Which of 9 crystals that contain magnesium has a minimum direct gap of 1.95 eV, within 0.07 eV? The minimum direct gap is computed one candidate at a time with PBEsol in Quantum ESPRESSO. The structures were relaxed with LDA beforehand.

Each candidate's mean atomic mass is known in advance:

| candidate | structure | mean atomic mass (u) |
|---|---|---|
| MgO | zinc blende | 20 |
| Mg3ZnS4 | P3m1 | 33 |
| MgZnO2 | Cmmm | 30 |
| MgTe | zinc blende | 76 |
| KMgSb | P4/nmm | 62 |
| Sr3MgPtO6 | R-3c | 53 |
| MgZnO2 | P4/mmm | 30 |
| Mg3ZnSe4 | P3m1 | 57 |
| Mg2HfPbO6 | Amm2 | 53 |

The choice uses a trend from earlier results for crystals that contain magnesium: where the mean atomic mass is higher, the minimum direct gap is mostly smaller.

First candidate MgO, result 3.70 eV. Above the target. A higher mean atomic mass is tried with Mg3ZnSe4 (57 u), which gives 1.96 eV. This crystal fits, so the search stops.